## On the biaxial strain in the (100) plane needed for a given minimum direct gap in AlAgS2 (I-42d)

At which biaxial strain in the (100) plane does the minimum direct gap of AlAgS2 (I-42d) reach 1.81 eV, within 0.01 eV? Calculations with PBEsol in GPAW answer this. Runs could be performed at -2, -1, 0, +1 and +2 % and at no other settings.

Starting at −2 %, the value obtained is 1.83 eV.

With the first run placed at the extreme end of the range and its result too high, the search could only move in one direction. −1 % was therefore tried next, giving 1.81 eV. The result falls within the tolerance, which concluded the search.